The question is which of 14 crystals of space group Fm-3m has a band gap of 2.991 eV, to within 0.300 eV. We answer it with HSE06 calculations in VASP 6.6.1, one candidate at a time. Before these calculations, the crystal structures are relaxed with r2SCAN.

The table below lists the mean atomic mass of each candidate, which is known beforehand.

| candidate | mean atomic mass (u) |
|---|---|
| La2MnAlSe6 | 83.4 |
| AlCu3 | 54.4 |
| Mg2FeBr6 | 64.9 |
| Rb2NaInF6 | 42.3 |
| LaTaSn2O6 | 65.3 |
| Ba2MgWO6 | 57.9 |
| Sr2HfFeO6 | 50.6 |
| Ba2NbSnO6 | 58.2 |
| Na3YF6 | 27.2 |
| Sr2PdWO6 | 56.1 |
| LiScAg2Cl6 | 48.0 |
| Rb2PdF6 | 43.5 |
| Sr2TiSnO6 | 43.8 |
| ScTaGe2O6 | 46.7 |

Earlier results for crystals of space group Fm-3m show that those with a higher mean atomic mass mostly have a smaller band gap, and this trend guides the choice among the candidates. The search begins with Ba2NbSnO6, which yields 0.000 eV. This is too low, so we turn to a crystal with a lower mean atomic mass: Rb2PdF6, with 43.5 u, gives 4.529 eV. A linear estimate from the last two points suggests a mean atomic mass near 48.5 u. The closest remaining candidate is LiScAg2Cl6, at 48.0 u, giving 3.099 eV. The result identifies this crystal as the one sought.